Which of 11 crystals that contain boron has a minimum direct gap of 2.9 eV, within 0.2 eV? To answer this, the minimum direct gap is calculated with LDA in CP2K 2026.2 for one candidate after another. Previous calculations provide the volume per atom for all candidates, summarised here.

```
candidate          volume per atom (Å³)
AlBN2 (P-4m2)                      7.84
Al4GaBN6 (Cm)                      9.58
GaIn4BP6 (Cm)                     21.41
B2PN (Amm2)                       12.03
AlBN2 (Pca2_1)                     7.65
CuBS2 (I-42d)                     13.51
InBPN (P-6m2)                     16.72
Al3BAs4 (R3m)                     20.08
AlB2N3 (P6_3/mcm)                 10.64
BNO4 (I-4)                         7.78
AlBAs2 (R3m)                      17.68
```

Earlier results for crystals that contain boron show that those with a larger volume per atom mostly have a smaller minimum direct gap. This guides the choice of candidates.

A first calculation for AlBN2 (Pca2_1) gives a minimum direct gap of 4.5 eV. Since the value is too high, the next choice is B2PN, with a larger volume per atom of 12.03 Å³. The result is 1.2 eV. A straight line through the last two results puts the target at a volume per atom of about 9.77 Å³. Of the candidates left, Al4GaBN6 comes nearest, at 9.58 Å³, and it gives 4.2 eV. From the last two results, a straight line reaches the target at a volume per atom of roughly 10.64 Å³. The remaining candidate closest to this is AlB2N3, at 10.64 Å³, and it gives 2.9 eV. AlB2N3 meets the target with 2.9 eV, after four runs.